The goal is to find, among 10 crystals that contain molybdenum, a crystal whose band gap is 1.0 eV to within 0.1 eV. The band gap was computed with G0W0@PBE in VASP 6.6.1, candidate by candidate. The crystal structures were relaxed beforehand with a different method, rVV10. The mean atomic mass is already known for every candidate:

| candidate | structure | mean atomic mass (u) |
|---|---|---|
| WMoSe4 | P-6m2 | 99.28 |
| MoSe2 | P6_3/mmc | 84.63 |
| Mo2Te3Se | P3m1 | 108.95 |
| WMoO6 | Pm | 46.97 |
| MoO3 | P2_1/m | 35.99 |
| Mo2TeS3 | P3m1 | 69.28 |
| WMoSe2S2 | P-6m2 | 83.64 |
| MoTeSe | P-3m1 | 100.84 |
| MoSe2 | R3m | 84.63 |
| WMoTe4 | P-6m2 | 131.70 |

What helps here is that, in earlier results for crystals that contain molybdenum, a higher mean atomic mass has mostly come with a smaller band gap. So the mean atomic mass can guide which one to check. Starting with WMoSe4, the calculated band gap is 1.3 eV. Too high. Moving to a higher mean atomic mass, the next candidate is Mo2Te3Se (108.95 u), which gives 0.9 eV. It's within the tolerance, so this is the one. Total: two runs.